The question is simple to state: what share of Si replaced by Ge gives SiO2 (rutile) a band gap of 1.62 eV, to within 0.20 eV? Calculations with PBEsol in VASP 6.6.1 provide the answer. For this question, I am limited to 0, 25, 50, 75 and 100 %.

At 75 % the calculation gives 2.26 eV. Since the result lies above the target and one run says nothing about the direction, I add a run at 50 %, which gives 3.01 eV. From the last two runs, a straight line suggests about 96 %. I take 100 %, the nearest available setting, which gives 1.56 eV. This result lies within the tolerance of the target value, so no further run is needed.